Screening of crystals of space group P2/m for a given band gap

Among 12 crystals of space group P2/m, one with a band gap of 1.561 eV (tolerance 0.100 eV) is sought. Candidates are calculated one by one using WC in FLEUR MaX-R8.1. The crystal structures were relaxed with PBEsol beforehand.

For guidance, the mean atomic mass of each candidate is known and tabulated here.

| candidate | mean atomic mass (u) |
|---|---|
| Sn6TeSe2S3 | 91.17 |
| LaLuF6 | 53.48 |
| Co4PdPt2Ir | 115.57 |
| Ti3GeO8 | 28.69 |
| AlInCu2O4 | 41.61 |
| SrCaBrN | 55.40 |
| ScVMo2 | 71.95 |
| YScAlN3 | 33.81 |
| ZrGe3O8 | 36.43 |
| MnCr3Se4 | 65.85 |
| ZrSiGe2O8 | 32.71 |
| Si3GeO8 | 23.74 |

Among crystals of space group P2/m, a higher mean atomic mass has mostly gone with a smaller band gap in earlier results, and the search uses this to choose the next candidate.

Run 1: AlInCu2O4, 1.053 eV. The result is too low. YScAlN3, with a lower mean atomic mass (33.81 u), follows and gives 0.327 eV. Contrary to the guiding rule, YScAlN3 is further from the target. Other factors besides mean atomic mass are involved, and the search goes on. Since the result is below target, Si3GeO8 is chosen for its lower mean atomic mass of 23.74 u. It gives 3.679 eV. The last two results, joined by a straight line, point to a mean atomic mass of roughly 30.10 u. Next: Ti3GeO8 (28.69 u), result 1.579 eV. The value agrees with 1.561 eV within tolerance, which identifies this crystal as the one being searched for.